Ti3Ta3Al2C4 (P-3m1): finding the biaxial strain in the (11-20) plane that gives a chosen strain normal to the plane

For Ti3Ta3Al2C4 (P-3m1), the strain normal to the plane depends on the biaxial strain in the (11-20) plane. Runs with MACE-MPA-0 in MACE 0.3.16 are used to find where it equals -0.9 %, within 0.1 %. The settings open to calculation are -1.6, -0.8, +0.8 and +1.6 %.

The first run, at -1.6 %, gives 1.0 %.
The value so far is too high. It is known that a crystal that is stretched in a plane usually gets thinner across it. The next setting is therefore -0.8 %, on the side this points to. It gives 0.5 %.
The last two runs define a straight line. It meets the target at roughly +1.44 %, so the next run is at +1.6 %. The value is -0.8 %.
This value is close enough to the target of -0.9 %. No further run is needed.